To find the biaxial strain in the (001) plane giving Sr2Cu2SiGe (Pmm2) a density of states near the Fermi level of 0.594 states/eV per atom (tolerance 0.001 states/eV per atom), a series of PBE calculations was carried out in VASP 6.6.1. These calculations start from structures that had already been relaxed with PBEsol. Runs can be carried out at -2, -1, 0, +1 and +2 %, and nowhere in between.

The first run, at 0 %, gives 0.577 states/eV per atom. The value is below the target. One run alone does not indicate the direction, so a second is made at +1 %, giving 0.543 states/eV per atom. This moved away from the target. A run on the other side, at −1 %, gives 0.591 states/eV per atom. Continuing in the same direction, the next run at −2 % gives 0.594 states/eV per atom. This meets the target within the tolerance, so the search is complete after four runs.